Finding the right pressure for a target minimum direct gap of S (P3_221)

We want to find the pressure at which S (P3_221) has a minimum direct gap of 1.49 eV, to within 0.03 eV. The calculations use revPBE+D3 in SIESTA. Only the settings 0, 1.5, 3 and 4.5 GPa can actually be computed here.

A first run at 0 GPa comes out at 1.99 eV. We started at the edge of the range and landed too high. From here the search can only go one way, so we try 1.5 GPa. This gives 1.72 eV. A straight line through the last two runs reaches the target at about 2.8 GPa. The nearest available setting is 3 GPa, and it gives 1.49 eV. This is within the tolerance, and no further runs are needed.